### Search over biaxial strain in the (10-10) plane for a prescribed minimum direct gap of ScGa2InO6 (P-3m1)

We sought the biaxial strain in the (10-10) plane at which the minimum direct gap of ScGa2InO6 (P-3m1) reaches 4.464 eV, within 0.009 eV, using mBJ calculations in VASP 6.6.1. The crystal structures had previously been relaxed with PBEsol. Runs are available at -3, -2, -1 and 0 % and at no other settings.

The first run, at 0 %, gives 4.381 eV. Since the first run was made at an extreme setting and the value obtained was too low, the remaining settings all lie on one side. Of these, -2 % is the next, and it gives 4.535 eV. From the last two runs, a linear estimate puts the target at approximately -1.1 %. At -1 %, the closest available setting, the value is 4.464 eV. This lies within the tolerance, and the search ends here.